## Finding the share of Bi replaced by Sb at which Li2AgBi (F-43m) reaches a chosen density

The task is to find the share of Bi replaced by Sb at which Li2AgBi (F-43m) has a density of 5.582 g/cm³, to within 0.070 g/cm³, using calculations with r2SCAN in the unnamed plane-wave code. Only 0, 25, 50, 75 and 100 % are available as settings for the runs, and any answer must be chosen from among them.

As a starting point we take 75 %, and the result is 5.969 g/cm³. Because the result is too high and a single run says nothing about the direction, we add a run at 50 %. The result is 6.332 g/cm³. Since the last step made things worse, we turn around and go to 100 %, obtaining 5.587 g/cm³. This meets the target of 5.582 g/cm³ within the tolerance, and the search is complete.